To find a crystal among 12 crystals of space group R3m with a band gap of 1.31 eV to within 0.20 eV, sequential HSE06@PBE calculations were carried out in GPAW 26.7.0. Prior to these calculations, the structures were relaxed with PBEsol.

The following table contains the mean atomic mass of all candidates, which was known in advance.

```
candidate    mean atomic mass (u)
Pt4TeS7                        94
BaSrZr2O6                      50
Al4Ga4Sb7As                    82
BaCO3                          39
ZrSi3GeSnN8                    34
Hf3GeO8                        61
NaInPI                         74
ZrSiGe4N8                      37
Na2Li2TeSe                     44
Cd5Te4S                       110
CdSnSe2                        97
GeSnTeSe                       99
```

Candidates were chosen according to earlier findings for crystals of space group R3m, in which a higher mean atomic mass mostly accompanied a smaller band gap.

The first candidate was Na2Li2TeSe, with a calculated band gap of 2.91 eV. To lower the result, we selected Hf3GeO8, whose mean atomic mass of 61 u was higher, and obtained 6.09 eV. Contrary to the guiding tendency, the result for Hf3GeO8 moved away from the target. Factors other than the mean atomic mass evidently played a role, and the search continued. As the result was too high, Cd5Te4S followed, with a higher mean atomic mass of 110 u. It gave 1.02 eV. A linear estimate based on the last two results gave a mean atomic mass of about 107 u. The candidate GeSnTeSe, with 99 u, was closest and resulted in 0.26 eV. With GeSnTeSe, the result moved in the wrong direction, which indicated that the mean atomic mass was not all that counted. Further candidates were calculated. As the result was too low, Al4Ga4Sb7As followed, with a lower mean atomic mass of 82 u. It gave 0.78 eV. The last two results, joined by a straight line, pointed to a mean atomic mass of about 65 u. Among those left, NaInPI was closest at 74 u, and it gave 1.42 eV. The result met the target of 1.31 eV within the tolerance, and this crystal was taken as the one sought.